We sought the strain along [010] under uniaxial stress at which the transverse strain of ScNbFe2Mo2 (Imm2) reaches -0.42 % to within 0.04 %, using SevenNet-l3i5 calculations in SevenNet. Runs are available at -1, -0.5, +0.5 and +1 % and at no other settings.

At -0.5 %, the initial run gave a value of 0.19 %. The current result was too high, and given that a crystal that is stretched in one direction usually shrinks across it, the appropriate next setting was +0.5 %. This run returned -0.20 %. A straight line through the last two points reaches the target at about +1.06 %. The nearest available setting is +1 %, which gave -0.39 %. With this value inside the tolerance, the search was concluded.